For Zn4CoO5 (Immm), the share of Zn replaced by Mg giving a density of 4.7 g/cm³ (within 0.1 g/cm³) is determined by a series of PBE runs in VASP 6.6.1. No settings other than 0, 25, 50, 75 and 100 % were considered in the runs.

The search is started at 25 %, which gives 6.0 g/cm³. The value exceeds the target, but the direction of change cannot be told from a single run. A further run at 50 % gives 5.4 g/cm³. A linear estimate from the last two runs places the target at about 79 %, so the nearest available setting, 75 %, is used. It gives 4.7 g/cm³. This is within the tolerance, and the search is ended.